### Selecting films that contain oxygen by their electron affinity: a worked example

The question is which of 12 films that contain oxygen reaches an electron affinity of 5.03 eV, to within 0.10 eV. Each candidate is calculated separately with LDA, using VASP 6.6.1. The structures used here are not relaxed with the same method. They were relaxed earlier with PBEsol. From earlier calculations, the band gap of every candidate is already known:

| candidate | crystal structure | film | band gap (eV) |
|---|---|---|---|
| Cd2SnO4(010) | Pbam | 10.0 Å | 0.662 |
| Cu2O(111) | Pn-3m | 7.3 Å | 0.616 |
| SiGeO4(010) | Cmmm | 15.3 Å | 2.290 |
| LiNbO3(0001) | R-3 | 4.7 Å | 4.040 |
| CaMoO4(001) | – | 8 Å, O at the surface | 3.296 |
| LiTaO3(11-20) | R3c | 10.3 Å | 3.441 |
| Th5Si5Se4O16(110) | – | 13 Å, Se at the surface | 1.497 |
| HfSnO4(100) | Cmmm | 6.8 Å | 1.716 |
| ScGaHgO4(11-20) | R3m | 6.7 Å | 1.645 |
| AlPO4(001) | P2_1 | 4.5 Å | 5.550 |
| In2Ge2O7(110) | C2/m | 15.7 Å | 1.533 |
| Si3GeO8(010) | Immm | 9.0 Å | 2.995 |

To decide which candidate to try, we use what is known about films that contain oxygen. Earlier results show that those with a larger band gap mostly have a smaller electron affinity.

The first candidate is SiGeO4(010). Its electron affinity comes out as 5.70 eV. This is too high, so the next candidate should have a larger band gap. We take CaMoO4(001), whose band gap is 3.296 eV. It gives 4.46 eV. From the last two results, a straight line points to a band gap near 2.834 eV. Si3GeO8(010) is nearest among those left, with 2.995 eV, and gives 5.07 eV. The value is within the tolerance. This crystal is therefore the one sought, and the search ends after three runs.